Crystals that contain boron with a chosen estimated Vickers hardness

Here we look for a crystal among 10 crystals that contain boron with an estimated Vickers hardness of 15 GPa, within 1 GPa, calculating the estimated Vickers hardness with PET-OMAD-S in UPET 0.3.1 candidate by candidate. From earlier calculations, the candidates have the following values of mean nearest-neighbour distance.

| candidate | structure | mean nearest-neighbour distance (Å) |
|---|---|---|
| GaBSb2 | P3m1 | 2.3758 |
| Al2Ga3BN6 | P3m1 | 1.8255 |
| B5SbAs2P2 | R3m | 2.0157 |
| AlIn2BSb4 | Cm | 2.5161 |
| B3P2N | P3m1 | 1.7677 |
| Al6GaBAs8 | P-42m | 2.3482 |
| B4As3N | P-43m | 1.8314 |
| Al2BP3 | Imm2 | 2.1118 |
| AlIn4BP6 | P3m1 | 2.3700 |
| Ga3InB2P6 | P3m1 | 2.1771 |

In earlier results for crystals that contain boron, the ones with a larger mean nearest-neighbour distance mostly had a lower estimated Vickers hardness. This serves as a guide for the search.

The search starts with B3P2N, which gives 22 GPa. To bring the value down, a crystal with a larger mean nearest-neighbour distance is needed. Al2BP3, with a mean nearest-neighbour distance of 2.1118 Å, gives 9 GPa. Drawing a straight line through the two latest results, the target should lie near a mean nearest-neighbour distance of 1.9530 Å. The closest remaining candidate is B5SbAs2P2 (2.0157 Å), which yields 15 GPa. That matches 15 GPa within the tolerance, so this crystal is the one sought, found after three runs.